**Band gap of Hf3Si3N8 (Imm2) as a function of pressure**

The target is a band gap of 2.092 eV for Hf3Si3N8 (Imm2), within 0.010 eV. The setting to vary is the pressure. Each run uses r2SCAN in VASP 6.6.1. We can run the calculation at 0, 4, 8 and 16 GPa only.

At 0 GPa, the first run gives 1.877 eV.

The first run sat at an end of the range. Its value was too low. So only the settings on one side are left. We try 4 GPa next and get 1.931 eV.

Draw a straight line through the last two results. It meets the target near 15.9 GPa. So the next run is at 16 GPa, which gives 2.087 eV.

The value lies within the tolerance, so we stop.